We have 14 crystals of three elements and want one with a volume per atom of 19.2 Å³, give or take 0.7 Å³. The volume per atom is calculated with optB88-vdW, using CP2K, for one crystal at a time.

To guide the search we use the mean atomic mass, already known for each candidate and listed below.

```
candidate           mean atomic mass (u)
GaInSe3 (P6_3/mmc)                 84.29
LuPd2Sn (Heusler)                 126.63
SnTeSe (P3m1)                     108.43
SnPSe3 (C2/m)                      77.32
ZrW2N3 (P-3m1)                     83.49
Ti2CO2 (I-4m2)                     27.95
SrGeCl4 (P4/nmm)                   50.34
Si3Pb2C5 (P3m1)                    55.87
Mo2TeSe (P3m1)                     99.62
Zn3CdTe4 (P3m1)                   102.37
Re2TeSe3 (P3m1)                   122.82
ZnSiS3 (R3m)                       37.93
ZrTiSi2 (Pmmn)                     48.82
Zn2Si2C3 (R3m)                     31.85
```

Earlier results for crystals of three elements suggest a trend: a higher mean atomic mass usually comes with a larger volume per atom. The choice of candidates follows this trend.

The first candidate is Re2TeSe3, and its volume per atom comes out as 22.7 Å³. Too high. We therefore choose SnTeSe, with a lower mean atomic mass of 108.43 u, and obtain 29.5 Å³. This is a reminder that mean atomic mass is only a guide. The result for SnTeSe went the wrong way, and the search goes on. To bring the result down, we pick a crystal with a lower mean atomic mass, namely SrGeCl4 at 50.34 u. The calculation gives 25.6 Å³. Since we are above the target, we move to a lower mean atomic mass. The candidate is Ti2CO2 (27.95 u), and it gives 12.9 Å³. Drawing a straight line through the two latest results, we expect the target at a mean atomic mass of about 39.06 u. We take ZnSiS3, at 37.93 u, and obtain 19.2 Å³. This crystal meets the target of 19.2 Å³ within the tolerance, so it is the one we were looking for. The search took five runs.